Among 10 crystals of space group P4mm, one with a density of 6.850 g/cm³, within 0.200 g/cm³, is sought. Candidates are calculated one at a time with PBEsol in GPAW 26.7.0. The candidates and their known mean atomic mass are as follows:

```
candidate,mean atomic mass (u)
ZrSnPb2O6,72.03
Sr2ZrTiO6,41.03
TaWSi3Ge,86.95
LaCeCo2Si2,75.51
NbReW2,161.70
CaAl2Si2,30.04
LaYCo2Si2,66.98
TiSbO3,43.52
Ba2ZrTiO6,50.97
Ca2ZrTiO6,31.52
```

Among crystals of space group P4mm, a higher mean atomic mass mostly goes with a higher density, according to earlier results. The search uses this.

Calculated first, CaAl2Si2 gives 2.134 g/cm³. That is too low, so a crystal with a higher mean atomic mass comes next: LaCeCo2Si2, with 75.51 u. It gives 6.826 g/cm³. Being close enough to 6.850 g/cm³, this crystal ends the search.